We have been determining, by calculation with PBEsol in the unnamed plane-wave code, which strain along [0001] under uniaxial stress gives TiSiC2 (R3m) a minimum direct gap of 1.378 eV to within 0.004 eV. The calculations could only be carried out at -1.6, -0.8, 0, +0.8 and +1.6 %, so the answer has to be read from these settings.

A first run at 0 % yielded 1.356 eV. As the value fell short of the target and one point could not show the way, we added a run at -1.6 %, which returned 1.398 eV. Following a straight line through the previous two results, we expected to meet the target at about -0.84 %. The closest available setting, -0.8 %, gave 1.377 eV. Since this is within the tolerance, the search was complete.